At which share of Al replaced by Ga does the bulk modulus of Al2O3 (R-3c) come to 244.0 GPa, within 1.0 GPa? I tried to answer this with PBEsol calculations in VASP 6.6.1. The settings available to me were limited to 0, 25, 50, 75 and 100 %.

The first calculation, at 75 %, comes out at 224.5 GPa.

Too low, but a single run does not show which way the value moves. A second run at 25 % gives 237.0 GPa.

The direction was right, the distance too short. At 0 %, further on, I get 243.8 GPa.

This falls within the tolerance, and I stopped there.